Among 11 crystals that contain silicon, we look for a band gap of 6.4 eV within 0.2 eV, running rSCAN calculations in GPAW 26.7.0 for one candidate at a time. These calculations start from structures that we relax beforehand with r2SCAN.

Each candidate comes with a known mean atomic mass, listed below.

```
candidate   structure  mean atomic mass (u)
Si2SnCO8           C2                  26.2
SiO2           C222_1                  20.0
CdCu2SiSe4      I-42m                  72.9
Si3SnO8          Fmm2                  27.6
NbMoSi2Ge2       F222                  65.0
SiSnPbC          P3m1                  91.5
ZrSi3O8          Fmm2                  25.3
SiPb3           P-4m2                 162.4
Si7Ge            Amm2                  33.7
Si4GePb          P3m1                  65.4
CrSi2          P6_422                  36.1
```

The choice follows a trend from earlier results for crystals that contain silicon: where the mean atomic mass is higher, the band gap is mostly smaller.

The first candidate is Si4GePb, and its band gap comes out at 0.0 eV. The result is too low, so we move to a crystal with a lower mean atomic mass: SiO2, with 20.0 u. It gives 6.3 eV. This is the crystal in question, and the search ends after two runs.